## Tuning the minimum direct gap of TiSiC2 (P6_3mc) by thickness of a film with (10-10) faces

The goal is a minimum direct gap of 0.99 eV for TiSiC2 (P6_3mc), within 0.02 eV. We vary the thickness of a film with (10-10) faces and calculate with PBEsol in ABINIT. Calculations are available only at 5.6, 8.4, 11.2 and 14 Å.

At 8.4 Å, the result is 0.66 eV.

This is too low. One run does not show which way to go. A second run at 5.6 Å gives 1.00 eV.

It matches the target of 0.99 eV within the tolerance. No further runs are needed.